Matching a target Young's modulus within crystals of space group Cmmm

Aim: find which of 12 crystals of space group Cmmm has a Young's modulus of 215.9 GPa, within 7.0 GPa. The Young's modulus is calculated with PET-OMat-S in UPET, one candidate at a time.

Known values of volume per atom from earlier calculations are given in the table for each candidate.

| candidate | volume per atom (Å³) |
|---|---|
| AlIn3Pd2 | 21.38 |
| Ti2AlGa | 15.98 |
| Pd2Ir | 14.96 |
| Al14NiPt | 15.48 |
| Nb3MoO8 | 12.41 |
| ZrTa | 20.23 |
| La3Al2FeO9 | 11.19 |
| Mn3Co2Ni | 11.93 |
| TiNbRu2O8 | 11.20 |
| LaNiCu4 | 15.44 |
| BiVO4 | 13.33 |
| CrCu5 | 12.29 |

For crystals of space group Cmmm, earlier results link volume per atom and Young's modulus. A larger volume per atom mostly comes with a lower Young's modulus. The choice below follows this.

The search starts with Mn3Co2Ni. Result: 207.7 GPa.

Below the target. Next candidate: TiNbRu2O8, with a smaller volume per atom of 11.20 Å³. Result: 220.3 GPa.

This crystal is the one sought. The search ends.